Candidates among crystals that contain molybdenum for a set density

PBEsol calculations in VASP are run on 15 crystals that contain molybdenum, one at a time, until one shows a density of 6.22 g/cm³ within 0.30 g/cm³. The mean atomic mass of each candidate is already known:

```
candidate     structure  mean atomic mass (u)
TaMoCN             Pmm2                  75.7
Sr2NiMoO6          I4/m                  42.6
MoSi2            I4/mmm                  50.7
AlWMo2             Ama2                 100.7
Ta3Mo3C2N            P3                  96.5
MoN         zinc blende                  55.0
Fe3Mo             Fm-3m                  65.9
ReMoO6           P42_12                  47.3
CoMoSi4            R-3m                  44.5
Ta2NbMoC2          P3m1                  95.8
AgRu5WMo           Amm2                 111.6
Zr2MoCN2           P3m1                  53.1
HfMo3N4            C2/m                  65.3
W3MoSe12           P4mm                  99.7
TaCo2Ru2Mo         Imm2                  99.5
```

Earlier results for crystals that contain molybdenum show that those with a higher mean atomic mass mostly have a higher density. This guides the choice.

For AgRu5WMo, the first candidate, the calculated density is 13.14 g/cm³.

The last result is above the target, so MoN follows, whose mean atomic mass of 55.0 u is lower. It yields 7.48 g/cm³.

The value is too high. Moving to a lower mean atomic mass, we take CoMoSi4, whose mean atomic mass is 44.5 u, and obtain 5.29 g/cm³.

The result lies below the target. A crystal with a higher mean atomic mass comes next, Zr2MoCN2 (53.1 u), and gives 7.76 g/cm³.

A straight line through the two latest results reaches the target at a mean atomic mass near 47.7 u. ReMoO6 has the closest mean atomic mass of the remaining crystals, 47.3 u, and yields 5.83 g/cm³.

A straight line through the last two results puts the target at a mean atomic mass of about 48.5 u. Of the remaining candidates, MoSi2 comes nearest (50.7 u) and gives 6.34 g/cm³.

That matches the target of 6.22 g/cm³, and the search among the crystals stops here.